We determine the strain along [11-20] under uniaxial stress at which the transverse strain of In2Se3 (P-3m1) reaches -0.245 % within 0.050 %, using r2SCAN+D3(BJ) calculations in the unnamed plane-wave code. Calculations are available only at the following settings: -1.6, -0.8, +0.8 and +1.6 %.

Starting at -1.6 %, the calculation returns 0.465 %. It is known that a crystal that is stretched in one direction usually shrinks across it. As the value so far is too high, the search moves to +0.8 %, which gives -0.233 %. With -0.233 % at +0.8 %, the search ends after two runs.